Screening crystals of space group P6_3/mmc for a target elastic constant C12

We are looking for a crystal with an elastic constant C12 of 26 GPa, give or take 5 GPa, among 8 crystals of space group P6_3/mmc. Each candidate is calculated in turn with PET-MAD-S 1.6+D3(BJ), using UPET.

From earlier work, the volume per atom of each candidate is as follows.

```
candidate  volume per atom (Å³)
WS2                      17.959
CsHgSb                   39.707
NaHgSb                   28.594
KHgSb                    33.033
CaMoN2                   11.119
ZnMoN2                    9.617
WSe2                     20.820
WO2                      11.767
```

Earlier results for crystals of space group P6_3/mmc show that those with a larger volume per atom mostly have a lower elastic constant C12, which guides the choice here.

Starting with ZnMoN2: 181 GPa. Since that is too high, CsHgSb is run next for its larger volume per atom (39.707 Å³). It gives 22 GPa. That matches the target of 26 GPa. Search closed after two runs.